# Locating the biaxial strain in the (0001) plane at which SiC (wurtzite) reached the desired minimum direct gap

Calculations with PBE in Quantum ESPRESSO were made to find at which biaxial strain in the (0001) plane the minimum direct gap of SiC (wurtzite) would come to 3.81 eV, with a tolerance of 0.02 eV. Calculations could be performed at 0, +1, +2 and +3 %, and at these settings alone.

Starting at +3 %, the calculation gave 3.56 eV. The opening run sat at the limit of the available settings and fell short of the target. With every remaining setting lying on one side, +2 % followed and gave 3.69 eV. A straight line through the last two runs reached the target at about +1.1 %. The nearest available setting was +1 %, which gave 3.82 eV. The result at +1 %, 3.82 eV, was close enough to 3.81 eV, and the search stopped there.